Using MACE-MPA-0 in MACE 0.3.16, we work through 11 crystals that contain zinc, one at a time, in search of a shear modulus of 20.8 GPa within 2.0 GPa. Earlier calculations give the formation energy of each candidate, as the following table lists.

| candidate | formation energy (eV/atom) |
|---|---|
| Zn2Cd2TeS3 (P3m1) | -0.589 |
| Mg3Zn4O7 (R3m) | -2.074 |
| Mg9Zn2CdO12 (C2/m) | -2.439 |
| LaZnRu2 (P6_3/mmc) | -0.172 |
| MgZnCd2Hg2Te6 (C2) | -0.449 |
| Mg3ZnTeS3 (Amm2) | -1.122 |
| ZnBeS2 (P-6m2) | -0.635 |
| Sc2Zn2AlGaO8 (Pm) | -2.678 |
| ThLaZn4 (Pmmm) | -0.321 |
| Mg2ZnGeO4 (P4/mmm) | -1.869 |
| MgZn3Si4O12 (C2) | -2.540 |

Earlier results for crystals that contain zinc show that those with a higher formation energy mostly have a lower shear modulus. This guides the choice of candidates. Our first calculation, for MgZn3Si4O12, gives a shear modulus of 51.4 GPa. To bring the result down, we take a crystal with a higher formation energy, namely Mg3ZnTeS3 at -1.122 eV/atom. Its result is 15.5 GPa. The result is too low. A lower formation energy points to Mg2ZnGeO4, with -1.869 eV/atom, and the calculation gives 50.0 GPa. After three runs, the search ends without a match. The results so far and the rule that guides the search place the wanted crystal at a formation energy between -1.869 eV/atom and -1.122 eV/atom, yet none of the untried candidates falls in this range. The closest result is that of Mg3ZnTeS3, at 15.5 GPa.